### Finding the biaxial strain in the (0001) plane that gives GaIn3Se3S (P3m1) the wanted effective hole mass

I want to know at which biaxial strain in the (0001) plane the effective hole mass of GaIn3Se3S (P3m1) comes to 0.174 mₑ, within 0.010 mₑ. To find out, I run r2SCAN+rVV10 calculations in the unnamed plane-wave code. The settings at which I am able to carry out runs are -3, -1.5, 0, +1.5 and +3 %.

The first run, at 0 %, gives 0.263 mₑ. Since the result lies above the target and one run says nothing about the direction, I add a run at −3 %, which gives 0.359 mₑ.

A straight line through the last two runs reaches the target at about +2.8 %. The nearest setting available is +3 %, which gives 0.131 mₑ. From the last two runs, a straight line suggests about +1.9 %. I take +1.5 %, the nearest available setting, which gives 0.206 mₑ. Neither +1.5 % nor +3 % gives a result within the tolerance, although the target of 0.174 mₑ lies between them and no setting is available in between. The closest is +1.5 % with 0.206 mₑ. Interpolating linearly, I estimate that the target is reached at about +2.1 %.